Take 10 crystals of three elements. We're looking for a density of 9.145 g/cm³, to within 0.200 g/cm³. We compute one candidate at a time, with PBE in GPAW 26.7.0. What we know going in is the mean atomic mass of every candidate:

| candidate | structure | mean atomic mass (u) |
|---|---|---|
| AlCuPt2 | I-4m2 | 120.17 |
| NaMoS3 | cubic perovskite | 43.02 |
| CuAsS | Pnma | 56.84 |
| HfTiC2 | R-3m | 62.59 |
| AlAgS2 | I-42d | 49.74 |
| CdNiS2 | P3m1 | 58.81 |
| Li4BrCl3 | R-3m | 26.75 |
| NbV2Al | Ama2 | 55.44 |
| CoNiB2 | P4/mmm | 34.81 |
| HfGeN2 | P-6m2 | 69.78 |

For crystals of three elements, a higher mean atomic mass mostly goes with a higher density. That is what earlier results show. So it guides our choice.

1. For NaMoS3, the density is 3.353 g/cm³. That's our starting point.
2. Too low. So next we want a higher mean atomic mass. That's HfGeN2, at 69.78 u. It gives 9.109 g/cm³.

This crystal fits. The search ends here.